This search runs through 10 crystals that contain yttrium, one r2SCAN+D3(BJ) calculation in the unnamed code at a time, until a shear modulus of 127 GPa, within 4 GPa, turns up. Earlier calculations already give the mean nearest-neighbour distance of each candidate, listed below.

| candidate | structure | mean nearest-neighbour distance (Å) |
|---|---|---|
| YSc2InN4 | I4/mmm | 2.30 |
| YScGaN3 | P3m1 | 2.24 |
| YIO | P4/nmm | 2.61 |
| YI | P-3m1 | 3.11 |
| LaYI2O2 | Imma | 2.65 |
| YTlO3 | R32 | 2.22 |
| YSc2InN4 | P2/m | 2.28 |
| YScInN3 | P3m1 | 2.31 |
| YScAlN3 | P3m1 | 2.21 |
| YSc2AlN4 | I4/mmm | 2.14 |

The search draws on a trend in earlier results for crystals that contain yttrium. Those with a larger mean nearest-neighbour distance mostly show a lower shear modulus.

We begin with YSc2AlN4, which gives 148 GPa.

Since the value lies above the target, we choose YScGaN3 for its larger mean nearest-neighbour distance, 2.24 Å. Its result is 88 GPa.

A linear estimate from the last two results points to a mean nearest-neighbour distance near 2.18 Å. The closest candidate left is YScAlN3, at 2.21 Å, which yields 127 GPa.

The result meets the target of 127 GPa, so this crystal is the answer.